## Finding the shear strain between [100] and [010] at which Ga4Te3Se (Pm) reaches a target band gap

This section seeks the shear strain between [100] and [010] that brings the band gap of Ga4Te3Se (Pm) to 1.006 eV, within 0.005 eV. The calculations are done with RS-DDH in the unnamed plane-wave code. All calculations start from structures relaxed earlier with r2SCAN+D3(BJ). Only the settings 0, +1.5, +3 and +4.5 % were available for the runs.

With 0 % as the first setting, the result is 1.099 eV. A value that is too high at an end of the range leaves just one direction to go. So the search moves to +1.5 %. This run gives 1.087 eV. Although the last step moved toward the target, it fell short, and +4.5 % is tried next, giving 1.008 eV. Here the tolerance is met, and the search stops after three runs in total.